Question: which of 11 crystals that contain copper has a shear modulus of 64 GPa, within 1 GPa? We calculate the shear modulus one candidate at a time, using EAM in LAMMPS.

The mean nearest-neighbour distance of every candidate is already known from earlier calculations. Here they are.

\begin{tabular}{lrr}
\hline
candidate & structure & mean nearest-neighbour distance (Å) \\
\hline
AlCuAg & P3m1 & 2.716 \\
CoNiCu2 & P4mm & 2.502 \\
CoCu2 & I4/mmm & 2.531 \\
Ti2CuMo9 & C2/m & 2.698 \\
Al12CuPt3 & Im-3m & 2.770 \\
FeCu & P4/mmm & 2.547 \\
Ti3Cu7Mo3 & R3m & 2.557 \\
Co3NiCu & Imm2 & 2.490 \\
CoNiCu & Cm & 2.489 \\
CuAg & Pmmn & 2.700 \\
Al2Co2Cu & R-3m & 2.582 \\
\hline
\end{tabular}

Earlier results for crystals that contain copper show a trend. Those with a larger mean nearest-neighbour distance mostly have a lower shear modulus. We use this to guide the choice.

For CuAg, the first candidate, we get 28 GPa.

This is too low. So we pick a crystal with a smaller mean nearest-neighbour distance: CoCu2, at 2.531 Å. It gives 56 GPa.

Below target. The next choice is Co3NiCu, with a smaller mean nearest-neighbour distance of 2.490 Å. Its result is 67 GPa.

The last two results suggest, by a straight line, a mean nearest-neighbour distance of about 2.501 Å. Among those left, CoNiCu2 is nearest with 2.502 Å. It yields 64 GPa.

The result is close enough to the target. So this crystal is the one we wanted.